# Net spin moment per atom of Mn2CoIr (C2/m) as a function of pressure

Aim: find the pressure at which Mn2CoIr (C2/m) has a net spin moment per atom of 0.15 μB, within 0.01 μB. Method: PBEsol, run in VASP. Runs are possible only at 0, 2.5, 5 and 7.5 GPa.

At 0 GPa, the first calculation gives 0.23 μB. 2.5 GPa comes next and gives 0.20 μB. The opening run, made at the end of the range, came out too high, which left only one direction to search. The last two runs, joined by a straight line, point to about 6.7 GPa. The run is made at 7.5 GPa, the nearest setting, and gives 0.15 μB. That meets the target of 0.15 μB within the tolerance, so no further runs are needed.